Setting the biaxial strain in the (0001) plane to reach a target density in ScAgSe2 (P-3m1)

This section finds the biaxial strain in the (0001) plane that gives ScAgSe2 (P-3m1) a density of 6.12 g/cm³, within 0.01 g/cm³. All runs used AM05 as implemented in ABINIT 10.8.3. Only -0.75, 0, +0.75 and +1.5 % are available as settings for the runs.

A first calculation at 0 % yields 6.17 g/cm³.

It is known that stretching a crystal usually lowers its density. The result so far was too high, so the next setting was +0.75 %. This gave 6.12 g/cm³. This meets the target within the tolerance. The search required two runs.